We look for the share of Th replaced by Y at which the mean nearest-neighbour distance of ThP2 (Pnma) reaches 2.6983 Å, within 0.0090 Å, and answer this with PET-OMat-S calculations in UPET. At present the workflow accepts just the settings 0, 25, 50, 75 and 100 %.

We start at 25 % and get 2.7403 Å.
We are above the target, but one result cannot show the direction. A second run at 50 % gives 2.7276 Å.
We keep the direction and extend the step to 75 %. The result is 2.6815 Å.
No setting meets the tolerance. The neighbouring settings 50 % and 75 % bracket 2.6983 Å, and 75 % comes closest with 2.6815 Å. Interpolating linearly between them puts the target at about 66 %.